Aim: find the biaxial strain in the (001) plane at which BaSn2PbO6 (Amm2) has an in-plane stress of 4.233 GPa, within 0.400 GPa. The runs use PET-OMat-S in UPET 0.3.1. For reference, the available settings are -1.6, -0.8, +0.8 and +1.6 %, and no others.

Starting at +0.8 %, the result is 2.056 GPa. +1.6 % was chosen next because more stretching needs more tensile stress and the last value was too low. It comes out at 3.957 GPa. That is near enough to 4.233 GPa. Search finished after two runs.